This report tracks a search: we vary the pressure for HfAl2PbO6 (P4/mmm) until its density reaches 8.907 g/cm³ within 0.010 g/cm³, calculating with PET-OMat-S+D3(BJ) in UPET. At present the workflow accepts just the settings 0, 2, 4 and 6 GPa.

The first run, at 2 GPa, gives 8.829 g/cm³. The current value is too low, and pressure raises the density. The next run therefore uses 4 GPa and returns 8.910 g/cm³. That meets the tolerance, and the search for 8.907 g/cm³ ends here. We interpolate between the runs and find that 8.907 g/cm³ exactly corresponds to about 3.93 GPa.